Among 12 crystals of three elements, the workflow searches for one with a minimum direct gap of 2.32 eV within 0.06 eV. The minimum direct gap is obtained from PBEsol calculations in ABINIT 10.8.3, one candidate at a time. Before these calculations, the structures had been relaxed with a different method, PBE+D3(BJ). The candidates are listed below together with their mean atomic mass, which does not need to be calculated.

| candidate | mean atomic mass (u) |
|---|---|
| W3MoS8 (P-6m2) | 75.33 |
| SnSeS (Cc) | 76.58 |
| Mo4Se7S (P3m1) | 80.72 |
| Ga3InS4 (P3m1) | 56.53 |
| AlBN2 (P-6m2) | 16.45 |
| Al2SeS (P-6m2) | 41.25 |
| TaIrS4 (Pmn2_1) | 83.57 |
| WMoTe4 (Cm) | 131.70 |
| KNbCl6 (F-43m) | 43.09 |
| SnSeS (P3m1) | 76.58 |
| W2SeS3 (P3m1) | 90.47 |
| AlB2N3 (P6_3/mmc) | 15.10 |

Among crystals of three elements, a higher mean atomic mass has mostly gone with a smaller minimum direct gap in earlier results. This trend guides the choice of candidates.

For the first candidate, TaIrS4, the calculation gives 0.27 eV.

To bring the value up, the next candidate should have a lower mean atomic mass. The choice is AlB2N3, at 15.10 u, which gives 2.36 eV.

With this result inside the tolerance, the crystal is identified, and the workflow stops after two runs.